# Search over biaxial strain in its plane for a wanted band gap of WMo3O12 (single layer)

For WMo3O12 (single layer), the biaxial strain in its plane was sought at which the band gap equals 1.621 eV, within 0.030 eV. The answer was obtained from PBE calculations in CP2K 2026.2. The settings at which runs are possible are limited to -2, -1, 0, +1 and +2 %.

The first run, at 0 %, gave 1.306 eV.

Too low a value was obtained, and one run does not show which way to go. A second run at +1 % gave 1.619 eV.

This lies within the tolerance, and the search was stopped after two runs.